Using PBE in VASP, we calculate the volume per atom of Ti4CrN5 (R-3m) at several values of the pressure until it reaches 9.32 Å³, within 0.02 Å³. Here the available settings are 0, 3, 6 and 12 GPa, and results exist for no others.

Starting at 0 GPa, the result is 9.43 Å³.

The result up to now is too high. It is known that pressure lowers the volume per atom, so the setting should be changed in that sense, and we therefore try 3 GPa, obtaining 9.32 Å³.

With this result inside the tolerance, the search is finished.